We searched 8 crystals of space group R3 for a band gap of 3.15 eV (tolerance 0.10 eV), calculating one candidate after another with TPSS in VASP 6.6.1. All structures were relaxed with r2SCAN before these calculations.

The candidates with their known mean atomic mass:

```
candidate,mean atomic mass (u)
Li2ZrWO6,38
Pd4SeS7,61
Cu3Au2PdSn6,117
Li2ZrSO6,23
Li2ZrTeO6,33
CuAuSn2,124
Li2ZrSeO6,28
ScAlIn2O6,40
```

Earlier results for crystals of space group R3 suggest that the band gap is mostly smaller where the mean atomic mass is higher, and the search uses this as a guide. First up is CuAuSn2: its band gap comes out at 0.00 eV. Too low. A lower mean atomic mass should help, so ScAlIn2O6 (40 u) comes next, giving 2.71 eV. A linear estimate from the last two points suggests a mean atomic mass near 26 u. The closest remaining candidate is Li2ZrSeO6, at 28 u, giving 2.47 eV. With Li2ZrSeO6 the result drifted away from the target, against expectation from the mean atomic mass. So the mean atomic mass is not all that counts, and we went on. Since the value falls short, we chose Li2ZrSO6, with a lower mean atomic mass of 23 u, and obtained 3.12 eV. So this is the one, and the search is complete after four runs.